Which of 10 films with (11-20) faces has an ionisation energy of 5.365 eV, within 0.100 eV? Calculations with HSE06@PBE in GPAW, one candidate at a time, can find out. The structures themselves come from an earlier relaxation with r2SCAN. As a starting point, here is the band gap of each candidate from earlier calculations.

| candidate | crystal structure | film | band gap (eV) |
|---|---|---|---|
| Cs2O(11-20) | R-3m | 18.6 Å | 2.1 |
| Li2S(11-20) | P6_3/mmc | 3.9 Å | 3.9 |
| MgHgTeSe(11-20) | R3m | 4.4 Å | 2.8 |
| AlInSbP(11-20) | R3m | 10.7 Å | 1.4 |
| Ca2BrN(11-20) | R-3m | 7.3 Å | 2.1 |
| MgHfIn2O6(11-20) | P-3m1 | 7.0 Å | 3.4 |
| YTeCl(11-20) | P6_3mc | 4.2 Å | 2.9 |
| InAlN2(11-20) | R3m | 9.9 Å | 1.9 |
| MgZnSeS(11-20) | R3m | 8.1 Å | 3.5 |
| AlAs(11-20) | wurtzite | 14.0 Å | 2.1 |

A useful pattern holds for films with (11-20) faces in earlier results: a larger band gap mostly comes with a higher ionisation energy.

1. To begin, InAlN2(11-20) is calculated. Its ionisation energy is 5.962 eV.
2. Too high, then. Next is AlInSbP(11-20), whose band gap of 1.4 eV is smaller, and it yields 5.329 eV.

That meets the target: AlInSbP(11-20) gives 5.329 eV, after two runs in all.